# Pressure as a means to set the lattice parameter a of Ga2Fe3Co3C (P4mm)

This section finds the pressure at which Ga2Fe3Co3C (P4mm) has a lattice parameter a of 3.7295 Å, within 0.0020 Å. The runs use PET-OMat-S in UPET. Runs are available only at 0, 1.5, 3, 4.5 and 6 GPa.

A first run is made at 0 GPa. The result is 3.7378 Å. The result so far is too high. Since pressure usually shortens the lattice parameters, the next setting is 3 GPa. It gives 3.7193 Å. A linear estimate from the last two runs puts the target near 1.3 GPa. The closest available setting is 1.5 GPa, which gives 3.7284 Å. This is within the tolerance. The search ends here.